The question addressed here is which strain along [001] under uniaxial stress gives CoNi3B2 (Fmm2) a transverse strain of 0.427 %, with a tolerance of 0.090 %. The answer is obtained from PBE calculations in VASP 6.6.1. Calculations are available only at the following settings: -3, -1.5, +1.5 and +3 %.

A first calculation is carried out at -3 %. It gives 0.931 %. The present value is too high. As a crystal that is stretched in one direction usually shrinks across it, the appropriate next setting is -1.5 %. The calculation at this setting gives 0.454 %. This result is within the tolerance, and the search ends after two runs.